To see at which thickness of a film with (010) faces CuAgS (Cmcm) attains a band gap of 0.722 eV, within 0.010 eV, we run a sequence of calculations with LAK in VASP 6.6.1. The geometry of each crystal comes from an earlier relaxation with PBE. We should keep in mind that runs can only be made at the following settings: 3.4, 6.8, 10.3 and 13.7 Å.

A first run at 3.4 Å yields 1.565 eV. With the first run at one end of the range and its value too high, there is only one direction left to search. 10.3 Å comes next and yields 0.754 eV. That moved toward the target without reaching it. The next run is further on, at 13.7 Å, and gives 0.728 eV. The result is close enough to the target of 0.722 eV, and no further runs are needed.